For AlAs (zinc blende), the shear strain between [110] and [001] is varied until the band gap reaches 1.804 eV within 0.020 eV. Each run is an r2SCAN calculation in VASP. At present, the runs are limited to 0, +2.25, +4.5 and +6.75 %.

The first run, at +2.25 %, gives 1.692 eV.

Too low so far. A single point cannot tell which way the value moves, so another run is made at 0 %, giving 1.805 eV. That result is close enough to 1.804 eV, and the search stops after two runs.